Calculations with LDA in Quantum ESPRESSO are used to find, among 12 crystals that contain calcium, one whose band gap equals 4.81 eV within 0.20 eV. One candidate is calculated at a time. Structural relaxation was carried out separately, with PBEsol, before the properties were computed.

For every candidate, the mean atomic mass is available in advance, as shown here.

| candidate | structure | mean atomic mass (u) |
|---|---|---|
| SrCaSi | Pnma | 51.9 |
| SrCaTi2O6 | P4mm | 31.9 |
| CaZnF4 | Cmmm | 30.2 |
| CaBi2 | Cmcm | 152.7 |
| BaCaSb4O12 | P-31m | 47.6 |
| Ca3MnReSe7 | I4mm | 76.2 |
| CaTi2GeO6 | Fm-3m | 30.4 |
| Ca2SiO4 | I4/mmm | 24.6 |
| SrCaTiNbO6 | Pmmm | 36.4 |
| CaS | rock salt | 36.1 |
| CaZnTeSe | R3m | 78.0 |
| Ca2AsI | R-3m | 70.5 |

The choice of candidate is guided by earlier results for crystals that contain calcium: where the mean atomic mass is higher, the band gap is mostly smaller. The first calculation, for Ca3MnReSe7, yields 0.00 eV. This result is too low. A crystal with a lower mean atomic mass is therefore next. This is CaZnF4, with a mean atomic mass of 30.2 u. It gives 4.78 eV. As the result falls within the tolerance, this crystal is the one the search was for.